Here we look for a crystal among 12 crystals that contain niobium with a transverse speed of sound of 2.2 km/s, within 0.1 km/s, calculating the transverse speed of sound with SevenNet-0 in SevenNet candidate by candidate. The mean nearest-neighbour distance of each candidate comes from earlier calculations and is collected in the following table.

<table>
<tr><th>candidate</th><th>mean nearest-neighbour distance (Å)</th></tr>
<tr><td>Zr2Hf2NbN5 (C2/m)</td><td>2.22</td></tr>
<tr><td>TaNb3N4 (Imm2)</td><td>2.18</td></tr>
<tr><td>NbFe6Si6 (P6/mmm)</td><td>2.40</td></tr>
<tr><td>Nb3Ni (Pm-3n)</td><td>2.63</td></tr>
<tr><td>ZrHf2NbN4 (P2/m)</td><td>2.25</td></tr>
<tr><td>Nb2CuRu (Cmmm)</td><td>2.78</td></tr>
<tr><td>K2NbBiO6 (P4/mmm)</td><td>2.21</td></tr>
<tr><td>Na2TaNbO6 (P4/mmm)</td><td>2.16</td></tr>
<tr><td>NbSi7C8 (Cm)</td><td>1.90</td></tr>
<tr><td>ZrHf2NbO8 (P-42m)</td><td>2.05</td></tr>
<tr><td>HfTiTaNbO8 (P-1)</td><td>2.03</td></tr>
<tr><td>Sr2ScNbO6 (P4/mmm)</td><td>2.16</td></tr>
</table>

Earlier results for crystals that contain niobium show that those with a larger mean nearest-neighbour distance mostly have a lower transverse speed of sound, which helps guide the choice.

A first calculation for HfTiTaNbO8 yields a transverse speed of sound of 3.0 km/s. To bring the value down, a crystal with a larger mean nearest-neighbour distance is needed. ZrHf2NbN4, with a mean nearest-neighbour distance of 2.25 Å, gives 2.9 km/s. That is above the target. Next comes NbFe6Si6, with a larger mean nearest-neighbour distance of 2.40 Å, and it gives 2.9 km/s. That is too high, so the next candidate has a larger mean nearest-neighbour distance: Nb3Ni, with 2.63 Å. It gives 2.2 km/s. The result falls within the tolerance, so this crystal is the answer and no more candidates need checking.